Calculations with HSE06@PBE in GPAW were used to determine the biaxial strain in the (010) plane at which the band gap of Ga2O3 (C2/m) reaches 3.88 eV, within 0.02 eV. The structures used here were obtained beforehand by relaxation with PBEsol. No settings other than 0, +1, +2 and +3 % were considered in the calculations.

The search is started at 0 %, where 4.01 eV is obtained. The extreme setting used first gave too high a value. Consequently, only the settings on one side were left to be tried, and the run with +1 % followed, yielding 3.89 eV. This value lies within the tolerance, so the search was concluded after two runs.